Which biaxial strain in the (0001) plane gives TaSe2 (CdI2 type) a Fermi velocity of 6.3 ×10⁵ m/s, within 0.1 ×10⁵ m/s? Runs with LDA in Elk 10.4.9 settle it. Geometries come from an earlier relaxation with PBE+D3(BJ). Calculations are limited to the settings -3, -2, -1 and 0 %.

Starting point: -3 %, giving 6.5 ×10⁵ m/s. The first run used an end setting of the range and its result was too high, so only settings on one side remain. The next is -1 %, which gives 6.0 ×10⁵ m/s. A straight line through the last two results points to roughly -2.2 %. We take -2 %, the nearest setting available, and get 6.3 ×10⁵ m/s. The result is close enough to 6.3 ×10⁵ m/s, and the search ends here.